Screening crystals of space group C2/m that contain oxygen for a target refractive index

Goal: find which of 11 crystals of space group C2/m that contain oxygen has a refractive index of 1.97, within 0.01. We calculate the refractive index one candidate at a time with r2SCAN in the unnamed plane-wave code.

For each candidate, the minimum direct gap is already known from earlier calculations. The table collects these values.

```
candidate	minimum direct gap (eV)
Lu2O3	4.38
Y2InCu3O6	2.18
ThHf2O6	5.67
In2Ge2O7	2.75
Ca2LaTaO6	4.15
Al2O3	5.86
Mg2SiGeO6	4.58
BaSnP2O8	4.92
MoPb2O5	3.33
Na3Y2ScO6	5.03
NbAlO4	4.27
```

For crystals of space group C2/m that contain oxygen, earlier results link a larger minimum direct gap to a lower refractive index in most cases. That guides which candidate comes next.

The calculation for Ca2LaTaO6, our first pick, gives 2.03. Too high. We pick Mg2SiGeO6 with a larger minimum direct gap of 4.58 eV and obtain 1.85. We fit a straight line to the last two results and find a minimum direct gap of about 4.29 eV. Among the rest, NbAlO4 (4.27 eV) is nearest. It gives 1.97. The result meets the target of 1.97, so this crystal is the answer.